Finding the strain along [001] under uniaxial stress at which MgZnO2 (Cm) reaches a target band gap

Target: a band gap of 1.81 eV ± 0.01 eV for MgZnO2 (Cm). Runs with PBE in the unnamed code vary the strain along [001] under uniaxial stress until the target is met. Runs are possible only at 0, +1.5, +3 and +4.5 %.

We start at 0 % and get 1.88 eV. The opening run takes an extreme setting. Its value comes out too high, so only the settings on one side stay in play. Next is +1.5 %, which gives 1.85 eV.

A straight line through the last two runs reaches the target near +3.5 %. The nearest available setting is +3 %, which gives 1.81 eV. This meets the target of 1.81 eV within the tolerance, and the search stops.